In this part we want to find the biaxial strain in the (0001) plane at which the band gap of Ga5As4P (R3m) reaches 0.30 eV, within 0.02 eV. To answer this we ran calculations with PBEsol in SIESTA 5.4.2. Before these calculations, the crystal structures had been relaxed with PBE. The runs were limited to -1, 0, +1 and +2 %, so no other settings were available to us.

We started at 0 % and got 0.43 eV. This is too high, and one run cannot tell us which way to go, so we tried −1 % next. It gives 0.51 eV. A straight line through the last two runs reaches the target at about +1.6 %. The nearest setting we can use is +2 %, and it gives 0.16 eV. From a straight line through the last two runs we expect the target at about +0.8 %. The nearest setting is +1 %, giving 0.30 eV. That lies within the tolerance of the target, so no more runs are needed.